For Al2Cu (antifluorite), we ask which biaxial strain in the (001) plane gives a density of 4.00 g/cm³, with a tolerance of 0.01 g/cm³, and answer it with PET-OMat-S runs in UPET 0.3.1. Runs can be performed at -3, -1.5, 0, +1.5 and +3 %, but not at any intermediate setting.

We start at −1.5 %, which gives 4.12 g/cm³.
The value we have is too high, and stretching a crystal usually lowers its density. This places the next run at +1.5 %, which returns 4.00 g/cm³.
This meets the target: at +1.5 %, the result is 4.00 g/cm³, after two runs.